Calculations with PBE in Quantum ESPRESSO, done for one candidate at a time, are used to find which of 9 crystals that contain nitrogen has a formation energy of -1.16 eV/atom, within 0.06 eV/atom.

Earlier calculations give the following values of volume per atom for the candidates.

| candidate | structure | volume per atom (Å³) |
|---|---|---|
| Na2H2NCl | Pm | 14.1 |
| NbCrN2 | P3m1 | 11.8 |
| Mn2Hg2N | Cmmm | 18.0 |
| Na2PbPN | P4/mmm | 19.9 |
| CsKBrNO8 | I-4m2 | 18.6 |
| YGa5N6 | P3m1 | 12.8 |
| ZrTi5N6 | C2/m | 10.0 |
| B6AsP2N3 | P31m | 9.2 |
| WMo3N2 | Imm2 | 12.2 |

In earlier results for crystals that contain nitrogen, those with a larger volume per atom were mostly the ones with a higher formation energy. This is used to pick the next candidate.

The first candidate is Na2H2NCl, with a formation energy of -0.52 eV/atom. Too high. Moving to a smaller volume per atom, the next choice is ZrTi5N6 (10.0 Å³), which yields -1.71 eV/atom. The last two results, joined by a straight line, point to a volume per atom of about 11.9 Å³. Taking NbCrN2 (11.8 Å³), the closest remaining, gives -0.60 eV/atom. After three runs, the search ends without a match. The results and the guiding rule place the volume per atom of the wanted crystal between 10.0 Å³ and 11.8 Å³, but no candidate not yet tried lies in that interval. Closest result: ZrTi5N6, with -1.71 eV/atom.